In this exercise, the effective hole mass of 13 crystals that contain calcium is calculated one at a time with revPBE in FLEUR until one comes within 0.01 mₑ of 0.16 mₑ. Before these calculations, the structures had been relaxed with another method, PBEsol. The table below lists the band gap of every candidate, taken from earlier calculations.

```
candidate            band gap (eV)
CaZn2P2 (P-3m1)               0.87
CaScBiTe2Se2 (P2/m)           0.62
Ca4P2O (I4/mmm)               1.28
CaTe (rock salt)              1.50
CaCd2P2 (P-3m1)               1.06
Ca4AsPO (I4mm)                1.28
CaBe2P2 (P-3m1)               0.75
Ca4As2O (I4/mmm)              1.21
Ca2TeS (P4/mmm)               1.76
Ca4Te3S (Pm-3m)               1.66
CaZn2As2 (P-3m1)              0.58
CaLuScTe2Se2 (P2/m)           0.56
CaZn2N2 (P-3m1)               0.87
```

Among crystals that contain calcium, earlier results show that a larger band gap mostly goes with a larger effective hole mass. We use this to choose the next candidate.

First, Ca2TeS is calculated, giving 0.35 mₑ.

The result is too high, so the search moves to a smaller band gap. For CaZn2P2, with 0.87 eV, the value is 0.23 mₑ.

Too high. A smaller band gap is needed, so CaZn2As2 (0.58 eV) is next, giving 0.16 mₑ.

That is within the tolerance, so this crystal is the answer, found after three runs.